ScHfCu2 (P4/mmm): setting the volume per atom by changing the share of Cu replaced by Ag

For ScHfCu2 (P4/mmm), the share of Cu replaced by Ag is changed until the volume per atom is 17.577 Å³, within 0.100 Å³. All runs are done with rev-vdW-DF2 in CP2K 2026.2. Only the values 0, 25, 75 and 100 % can be sampled in the calculations.

At 75 %, the first run gives 19.051 Å³. This is too high. One run does not show which way to go, so a second run is made at 25 %. It gives 17.639 Å³. This meets the target of 17.577 Å³ within the tolerance. The search ends.